### B2PN (R3m) and the biaxial strain in the (0001) plane needed for a target in-plane stress

This search asks which biaxial strain in the (0001) plane gives B2PN (R3m) an in-plane stress of 4.92 GPa, to within 1.00 GPa. Each step is an LDA calculation in VASP. Only the settings -2, -1, +1 and +2 % are available for calculation.

The search opens at +2 % with a result of 10.14 GPa.

The value so far is too high. Since more stretching needs more tensile stress, the next run moves to -1 %, which gives -5.40 GPa.

A linear estimate places the target around +1.0 %. We take the nearest setting, +1 %, and obtain 5.28 GPa.

That meets the target of 4.92 GPa within the tolerance, so no further runs are needed.